### Searching crystals of three elements for a given minimum direct gap

The target is a minimum direct gap of 4.153 eV, with a tolerance of 0.100 eV, among 12 crystals of three elements. Each candidate is calculated separately with WC in GPAW 26.7.0. Before these calculations, the structures had been relaxed with PBE.

Here is the mean atomic mass for all candidates, which was known beforehand.

```
candidate  structure  mean atomic mass (u)
TiSi2O6           C2                    22
CsCu3S2        P-3m1                    65
SnSiO4            C2                    35
Zn4Te3Se        P3m1                    90
AlGaO3           R-3                    29
Cd6Te5S           Cm                   112
Y3TaO7          Cmmm                    51
NaNbO3        P4/mbm                    33
TiSiC2          P3m1                    25
CsInCl2         Cmcm                    80
CaMgF4        P4/mmm                    23
MgCr2O4         Cmcm                    27
```

The choice follows a trend seen in earlier results for crystals of three elements: those with a higher mean atomic mass mostly have a smaller minimum direct gap. First up is MgCr2O4. Its minimum direct gap comes out at 1.478 eV. Since the value falls short, a candidate with a lower mean atomic mass comes next. That is TiSi2O6 (22 u), which gives 4.188 eV. The value is acceptably close to 4.153 eV, which makes this crystal the answer.